One candidate at a time, r2SCAN+D3(BJ) calculations in the unnamed plane-wave code give the formation energy of 11 crystals of space group C2/m, with the aim of reaching 0.42 eV/atom within 0.10 eV/atom.

The mean atomic mass of each candidate is already known and is listed below.

```
candidate	mean atomic mass (u)
Sc2O3	28
Nb2PdSe2S4	64
Si3CO8	19
BiSbS3	85
Mg2V2O7	24
CuIr	128
Sb4Te3S3	97
SiGe3O8	31
LiAsBr4	67
Al2GaAg3O6	45
CaMgH4O4	13
```

Among crystals of space group C2/m, a higher mean atomic mass has mostly gone with a higher formation energy in earlier results, and the search uses this as a guide.

The first result is that of CaMgH4O4: -1.95 eV/atom. The result is too low. Turning to a higher mean atomic mass, the next candidate is BiSbS3 (85 u), which gives -0.38 eV/atom. A straight line through the last two results puts the target at a mean atomic mass of about 122 u. Of the candidates left, CuIr comes nearest (128 u), and it gives 0.47 eV/atom. This matches the target of 0.42 eV/atom, so the search stops with this crystal.